The question considered here is the biaxial strain in the (11-20) plane at which MoN (P6_3/mmc) attains a density of 9.362 g/cm³, with a tolerance of 0.009 g/cm³. Calculations with PBEsol, carried out in the unnamed code, are used to answer it. Calculations are available only at -1.5, -1, -0.5 and 0 %.

The first run, at 0 %, gives 9.306 g/cm³. The value obtained so far is too low. Since stretching a crystal usually lowers its density, the next setting is −0.5 %, which gives 9.367 g/cm³.

This satisfies the tolerance. The search therefore ends, having required two runs in total. Interpolated between the calculated points, exactly 9.362 g/cm³ would be attained at about −0.459 %.